# Density of Au8S (F-43m) as a function of pressure

We want the pressure at which Au8S (F-43m) has a density of 15.0 g/cm³, with a tolerance of 0.1 g/cm³. Each run is a SevenNet-l3i5 calculation in SevenNet 0.13.0. Runs can be done at 0, 2, 4 and 6 GPa, and at no other setting.

We start at 2 GPa. The result is 14.8 g/cm³. The next run uses 6 GPa and gives 15.3 g/cm³. This choice follows from two facts: the value so far is too low, and pressure raises the density. A linear estimate from the last two runs puts the target near 3.6 GPa. We use the closest available setting, 4 GPa. It gives 15.1 g/cm³. The value is close enough to the target of 15.0 g/cm³, so no further run is needed.